Among 8 crystals that contain gallium, the search is for a crystal with a band gap of 3.57 eV, allowing 0.10 eV. Each candidate's band gap is computed in turn with r2SCAN in VASP. Each candidate's formation energy is known from earlier work of this kind and is shown in the following table.

```
candidate      structure  formation energy (eV/atom)
Mg2GaAgS4         Pmn2_1                       -1.15
Al3GaTe2Se2S2         P1                       -0.88
GaIn3Sb4             R3m                       -0.22
GaAuIN               R3m                        0.18
BaGaSn4             P3m1                       -0.26
GaBPN             Pmc2_1                       -0.39
GaIn3Sb4           Pm-3m                        0.01
ScAl4Ga3N8            Cm                       -1.29
```

In crystals that contain gallium, as earlier calculations show, a higher formation energy mostly coincides with a smaller band gap. The search takes this tendency as its guide.

The first candidate is GaAuIN, whose band gap comes out as 0.00 eV.

The result falls short of the target, and the search turns to a lower formation energy. The choice is Mg2GaAgS4, at -1.15 eV/atom, which yields 2.81 eV.

With the value below the target, ScAl4Ga3N8 is chosen for its lower formation energy of -1.29 eV/atom. Its result is 3.61 eV.

This crystal is therefore the one sought, and the search ends here.